Screening of crystals of space group Ama2 for a target effective electron mass

Which of 12 crystals of space group Ama2 has an effective electron mass of 0.96 mₑ, within 0.03 mₑ? The effective electron mass is calculated with PBEsol in VASP 6.6.1, one candidate at a time. The band gap of each candidate is known from earlier calculations and is listed in the following table.

```
candidate    band gap (eV)
Zn2GaAgS4              0.4
Al2CdTe2Se2            0.6
SiO2                   5.7
MgZnSnSe4              1.1
MgAg2GeS4              0.6
ZnCdSiTe4              1.3
Al2PbO4                3.9
Zn2AlCuTe4             0.6
Mg2SiSnN4              0.8
Lu2ScTaO7              3.3
Mg2AlAgS4              1.4
ZnIn2Se4               0.7
```

For crystals of space group Ama2, a larger effective electron mass has mostly been found together with a larger band gap in earlier results, and candidates are chosen on this basis.

1. The search is begun with MgAg2GeS4, for which 0.16 mₑ is obtained.
2. Too low a value calls for a larger band gap, and Al2PbO4, with 3.9 eV, is calculated next, yielding 0.97 mₑ.

The search is ended here, since this crystal is the one sought. It was found after two runs.